# Searching crystals that contain germanium for a given effective electron mass

One at a time, 8 crystals that contain germanium are calculated with PW91 in SIESTA 5.4.2 until one has an effective electron mass of 0.31 mₑ, within 0.01 mₑ. The structures used here were relaxed in advance at the PBE level.

The table lists the minimum direct gap for each candidate, taken from earlier calculations.

```
candidate,structure,minimum direct gap (eV)
Ti3GeO8,Pmmm,1.234
HfGeO4,P-4m2,0.910
Ge2N2O,Cmc2_1,2.620
In2Cd3GeO8,Cm,0.442
Hf3GeO8,Pmmm,1.219
Si9Ge5,Cm,0.984
Zr2HfGe3O9,P-3m1,2.019
Si2Ge3PbN8,Pm,1.271
```

For crystals that contain germanium, earlier results link a larger minimum direct gap with a larger effective electron mass in most cases. That trend steers the choice of candidate. Si2Ge3PbN8 is calculated first and gives 0.33 mₑ. That is too high, so next comes a crystal with a smaller minimum direct gap: Hf3GeO8, at 1.219 eV. It gives 0.32 mₑ. Having found the crystal that meets the target, the search stops after two runs.